We want a maximum zone-centre phonon frequency without LO shift of 473.3 cm⁻¹ for BaSi2 (CdI2 type), within 4.0 cm⁻¹. The setting to change is the biaxial strain in the (0001) plane. All runs are r2SCAN calculations in the unnamed code. Only a fixed set of settings can be used. These are -4.5, -3, -1.5 and 0 %.

At 0 %, the first run gives 401.8 cm⁻¹. The first setting lies at the end of the range. Its value is too low. So the search continues on the one side that is left, with -1.5 %. This gives 427.9 cm⁻¹. A linear estimate puts the target at about -4.1 %. We choose the nearest setting, -4.5 %. The run gives 473.8 cm⁻¹. The value matches 473.3 cm⁻¹ within the tolerance, and no further run is needed.